Target: a mean nearest-neighbour distance of 2.1124 Å for TiN (rock salt), within 0.0004 Å. The setting varied is strain along [111] under uniaxial stress, and each run uses MEAM in LAMMPS 22 Jul 2025. Calculations are restricted to -3.6, -2.4, -1.2 and 0 %, with no values in between.

At -3.6 %, the first result is 2.1112 Å.
-2.4 % is chosen next because the value is too low and stretching a crystal usually moves its atoms apart. It gives 2.1131 Å.
Between -3.6 % and -2.4 % the result crosses 2.1124 Å, but no available setting gets close enough. The nearer of the two is -2.4 % (2.1131 Å). A straight-line estimate places the target at about -2.8 %.